The aim is to find, among 8 crystals of space group C222, one with a band gap of 1.3 eV ± 0.2 eV. Candidates are calculated one by one with HSE06@PBE in GPAW. Relaxation of the structures was done earlier with LDA, not with the method used here. The mean atomic mass of each candidate is already known. It is listed below.

| candidate | mean atomic mass (u) |
|---|---|
| Si2SnO6 | 30.10 |
| Si2GeO6 | 24.98 |
| HfSi2O6 | 36.74 |
| Zn5CdTe6 | 100.41 |
| Ge2SnO6 | 40.00 |
| WMo2Sn6 | 120.89 |
| Zr3HfO8 | 48.35 |
| SnC2O6 | 26.53 |

Among crystals of space group C222, earlier results link a higher mean atomic mass to a smaller band gap in most cases. We use this to choose. The first candidate is SnC2O6. Its band gap comes out at 3.7 eV. Too high. Next is Zr3HfO8, whose mean atomic mass is higher at 48.35 u. The result is 6.0 eV. Contrary to the rule of thumb, the result for Zr3HfO8 moved away from the target. The mean atomic mass is not the only factor here. We go on. To bring the value down, a crystal with a higher mean atomic mass is chosen. This is WMo2Sn6 (120.89 u), which gives 0.5 eV. A linear estimate from the last two results gives a mean atomic mass of about 110.34 u. The closest remaining candidate is Zn5CdTe6 (100.41 u), which gives 1.3 eV. This crystal is the one that was looked for.